Which of 12 crystals that contain indium has a band gap of 0.87 eV, within 0.10 eV? We calculate the band gap one candidate at a time with HSE06+D3(BJ) in the unnamed plane-wave code. All structures have already been relaxed with PBE, and we use them as they are. For every candidate, the mean atomic mass is known in advance. The table lists it.

```
candidate          mean atomic mass (u)
AlGaIn2AsP3 (Cm)                  61.77
AlInP2 (P-4m2)                    50.94
GaIn2As2N (P3m1)                  77.20
InCuO2 (R-3m)                     52.59
AlIn4Sb3N2 (R3m)                  87.96
AlIn4Sb3P2 (R3m)                  91.35
AlInAs2 (R3m)                     72.91
GaIn3AsP3 (Cm)                    72.75
ScInCdO4 (R3m)                    48.03
Sc4AlInN6 (C2/m)                  33.81
InAlSb2 (R3m)                     96.33
GaInO3 (P6_3/mmc)                 46.51
```

The choice follows a trend from earlier results for crystals that contain indium: where the mean atomic mass is higher, the band gap is mostly smaller.

1. The first candidate is InAlSb2, and its band gap comes out at 0.75 eV.
2. The result is too low, so we move to a crystal with a lower mean atomic mass: AlIn4Sb3P2, with 91.35 u. It gives 0.00 eV.
3. For AlIn4Sb3P2, the value moves the wrong way despite its mean atomic mass. So mean atomic mass is not the only factor, and the search continues. We are below the target and move to a lower mean atomic mass: AlInAs2, at 72.91 u, yields 0.93 eV.

This crystal is the one the search looks for, so it ends here.